Among 13 crystals of space group Cm, I searched for one with a volume per atom within 0.6 Å³ of 26.5 Å³, calculating the candidates one at a time with vdW-DF-C09 in SIESTA 5.4.2. Below, each candidate is listed with its known mean atomic mass.

```
candidate     mean atomic mass (u)
Bi2Sb2Te3Se3                128.12
YAl3N4                       28.23
ZrHf2TeSeS4                  87.00
ZrHf2Se3S3                   86.81
W4Te5S3                     122.46
Zn2SeS                       60.45
Al4BP5                       27.36
SnSeS                        76.58
GaSb3Te2Se3S                 95.92
Hg2SeS                      128.05
Sb4Te5Se                    120.40
Cd2SeS                       83.96
LaNb2AlO8                    39.97
```

Among crystals of space group Cm, earlier results show that those with a higher mean atomic mass mostly have a larger volume per atom. I used this to guide the choice.

1. I started with LaNb2AlO8, which gives 14.3 Å³.
2. That is too low, so I turned next to a crystal with a higher mean atomic mass: Sb4Te5Se, whose mean atomic mass is 120.40 u. It gives 31.4 Å³.
3. A straight line through the last two results puts the target at a mean atomic mass of about 97.35 u. Of the remaining candidates, GaSb3Te2Se3S comes closest (95.92 u), and it gives 26.8 Å³.

This is the crystal sought, with a value that matches 26.5 Å³ within the tolerance.